The shear modulus of crystals that contain phosphorus: selecting a candidate with a desired value

To find a crystal with a shear modulus of 60 GPa, within 1 GPa, among 10 crystals that contain phosphorus, the candidates are calculated successively with LAK in VASP. Previous calculations supply the following values of the mean nearest-neighbour distance for the candidates.

| candidate | structure | mean nearest-neighbour distance (Å) |
|---|---|---|
| GaAlP2 | P-4m2 | 2.38 |
| AlP | wurtzite | 2.38 |
| InP | wurtzite | 2.59 |
| LaP | rock salt | 3.06 |
| Al4AsP3 | P-43m | 2.40 |
| BP | zinc blende | 1.97 |
| Al4As3P | P-43m | 2.43 |
| Al4As3P | Pmm2 | 2.43 |
| AlP | zinc blende | 2.38 |
| Al2InAsP2 | P3m1 | 2.45 |

Previous results for crystals that contain phosphorus indicate that the shear modulus is mostly lower where the mean nearest-neighbour distance is larger. This relation informs the selection. The search begins with InP, whose shear modulus is calculated to be 29 GPa. Being too low, this value points to a crystal with a smaller mean nearest-neighbour distance. Al4AsP3, with 2.40 Å, is calculated next and gives 54 GPa. Since the value falls short of the target, the next candidate should have a smaller mean nearest-neighbour distance. The choice falls on GaAlP2 (2.38 Å), which gives 59 GPa. This crystal is therefore the one sought, and the search ends.